### Ga3AlN4 (P3m1): search over biaxial strain in the (0001) plane for a target band gap

Goal: a band gap of 2.54 eV (within 0.01 eV) for Ga3AlN4 (P3m1), to be reached by adjusting the biaxial strain in the (0001) plane. All runs used PBEsol in SIESTA 5.4.2. The crystal structures had been relaxed with LDA before these calculations. Settings available for the runs: -0.5, 0, +0.5 and +1 %. Nothing in between could be run.

The series began at 0 %, with a result of 2.57 eV. Since the value was too high and one run gave no direction, the next run was placed at +0.5 %. Result: 2.55 eV. That met the target within the tolerance. The search was closed after two runs.